Target: a formation energy of -0.523 eV/atom ± 0.100 eV/atom, sought among 11 crystals of four elements. Each candidate is a separate r2SCAN calculation in GPAW.

Values of mean nearest-neighbour distance from earlier calculations are listed for every candidate below.

| candidate | structure | mean nearest-neighbour distance (Å) |
|---|---|---|
| ZnSnTeSe | P4/mmm | 2.89 |
| AlGa2BSb4 | Cm | 2.47 |
| SrGeTeS6 | P-31c | 2.46 |
| TaNb5Al4Mo6 | C2 | 2.60 |
| Y6AlGaC2 | Fm-3m | 2.64 |
| La2HfTiO7 | Imma | 2.09 |
| ZrSnPb2O6 | P4mm | 2.13 |
| InCuPdBi | P3m1 | 2.69 |
| HfTaSi3Ge | Cm | 2.55 |
| Na2TaNbO6 | R3 | 2.00 |
| Hf2SiGeO8 | C2/m | 1.87 |

For crystals of four elements, earlier results link a larger mean nearest-neighbour distance to a higher formation energy in most cases, so candidates were chosen with this in mind. The first candidate is ZrSnPb2O6, with a formation energy of -2.147 eV/atom. Too low. Moving to a larger mean nearest-neighbour distance, the search takes HfTaSi3Ge, at 2.55 Å, which returns -0.346 eV/atom. Draw a straight line through the last two results. It reaches the target near a mean nearest-neighbour distance of 2.51 Å. The closest remaining candidate is AlGa2BSb4 (2.47 Å), and it gives -0.018 eV/atom. The result for AlGa2BSb4 moved away from the target, against the rule of thumb, so mean nearest-neighbour distance does not decide the matter on its own. The search continues. As the result exceeds the target, the next candidate has a smaller mean nearest-neighbour distance. SrGeTeS6 (2.46 Å) yields -0.494 eV/atom. The search ends with this crystal, whose result is within the tolerance.